### Finding a crystal with a given band gap among crystals that contain aluminium

Among 11 crystals that contain aluminium, one with a band gap of 6.04 eV to within 0.06 eV was sought. Candidates were calculated one at a time with PBEsol+D3 in GPAW 26.7.0. From earlier calculations, the volume per atom is already known for every candidate. These values are collected below.

```
candidate,volume per atom (Å³)
LiAlS2 (P-4m2),17.7
Al2TeSe (P3m1),26.9
Al2O3 (R-3c),8.6
AlSb (zinc blende),28.7
GaAlSb2 (Pmn2_1),28.4
AlP (rock salt),15.8
Ga3AlN4 (P3m1),11.4
AlGa2P3 (Cc),20.3
AlInAs2 (P-4m2),24.9
ZnAlGaSe4 (I-4),22.8
InAlN2 (Pmn2_1),12.6
```

For crystals that contain aluminium, earlier results indicate that the band gap is mostly smaller where the volume per atom is larger. This relation was used to choose candidates.

The first candidate is AlInAs2, with a calculated band gap of 0.76 eV. Below target. Next is Al2O3, chosen for its smaller volume per atom (8.6 Å³), with the result 6.03 eV. This crystal is therefore the one sought, and the search ends here.